Calculations with PET-MAD-S 1.6+D3(BJ) in UPET 0.3.1 were used to find the strain along [0001] under uniaxial stress at which TiO2 (P3_121) attains a uniaxial stress of 0.36 GPa, within 0.04 GPa. No settings other than -1, -0.5, +0.5 and +1 % can be used in the calculations.

A first run was made at +0.5 % and gave 0.18 GPa. The result up to this point was too low. This, together with the fact that more stretching needs more tensile stress, led to +1 % being calculated next, and 0.37 GPa was obtained.

This result is within the tolerance, so the search was concluded. Interpolation between the runs places exactly 0.36 GPa at about +0.974 %.